For Ti3Ta3Al2C4 (P3m1), we search for the biaxial strain in the (10-10) plane that gives a mean nearest-neighbour distance of 2.2596 Å within 0.0008 Å, calculating each setting with PBE in VASP 6.6.1. Keep in mind that calculations are available only at -1, -0.5, 0, +0.5 and +1 %, so the answer has to be one of these settings.

The calculation at 0 % comes out at 2.2667 Å.

So far the result is too high. Recall that stretching a crystal usually moves its atoms apart. Following that, we try −0.5 % next and obtain 2.2600 Å.

That is within the tolerance, which ends the search after two runs.